This search targets a uniaxial stress of −4.04 GPa, within 0.90 GPa, for Zr3Hf3N4 (C2/m). The variable is the strain along [001] under uniaxial stress, and PBE calculations in VASP supply each value. Only the settings -3, -1.5, +1.5 and +3 % enter the calculations, so the answer must come from among them.

The search starts at +1.5 %, where the result is 4.62 GPa. The current result is too high, and more stretching needs more tensile stress. The next run therefore uses −1.5 % and yields −4.65 GPa. This meets the target of −4.04 GPa within the tolerance, so no further runs are needed.